The aim is to find, among 9 carbon-doped crystals that contain nitrogen, one with a substitution energy of 4.76 eV, within 0.10 eV. Candidates are calculated one by one with PBEsol in Quantum ESPRESSO 7.5.

Earlier calculations give the change in volume per atom of each candidate:

| candidate | crystal structure | defect | change in volume (%) |
|---|---|---|---|
| Hf2Ti3N5 | C2/m | C-doped, cell of 30 atoms | 0.386 |
| AlN | rock salt | C-doped, cell of 32 atoms | 1.062 |
| Sc3AlN4 | Cmmm | C-doped, cell of 32 atoms | 0.706 |
| MoN | P6_3/mmc | C-doped, cell of 32 atoms | 0.226 |
| GaAl3N4 | P-43m | C-doped, cell of 32 atoms | 1.087 |
| Zr3N2 | R-3c | C-doped, cell of 30 atoms | 0.539 |
| LaBN2 | P-1 | C-doped, cell of 24 atoms | 0.798 |
| BN | zinc blende | C-doped, cell of 54 atoms | 0.545 |
| La2TiMoN4 | P-6m2 | C-doped, cell of 32 atoms | 0.637 |

Among carbon-doped crystals that contain nitrogen, a larger change in volume per atom has mostly gone with a higher substitution energy in earlier results. The choice follows this trend.

First: C-doped Hf2Ti3N5. Result: 1.80 eV. That is too low, so the next candidate has a larger change in volume per atom: C-doped GaAl3N4, at 1.087 %. It gives 4.84 eV. The result lies within the tolerance, so this is the crystal being sought.